Among 8 crystals of three elements, you look for a bulk modulus of 50 GPa, with a tolerance of 6 GPa. The calculations run one by one in SIESTA 5.4.2 with LDA. Earlier calculations give the mean nearest-neighbour distance for every candidate. We collect these values in the following table.

```
candidate  structure  mean nearest-neighbour distance (Å)
ScGaN2        P4/mmm                                 2.17
LiGa2Au      Heusler                                 2.71
Si6SnPb          R3m                                 2.43
Zn3CdO4        Pm-3m                                 2.18
CsLiSe        P4/nmm                                 2.91
WMo3Te8         Pmm2                                 2.72
MgSiN2          P3m1                                 1.78
GaInSb2          R3m                                 2.68
```

Among crystals of three elements, those with a larger mean nearest-neighbour distance mostly have a lower bulk modulus in earlier results, and this guides our choice.

You start with LiGa2Au, which gives 86 GPa. The result lies above the target. You move to a larger mean nearest-neighbour distance and pick CsLiSe (2.91 Å), which yields 25 GPa. A straight line through the last two results puts the target at a mean nearest-neighbour distance of about 2.83 Å. Of the candidates left, WMo3Te8 comes nearest with 2.72 Å, and it gives 53 GPa. That matches the target of 50 GPa, and the search ends after three runs.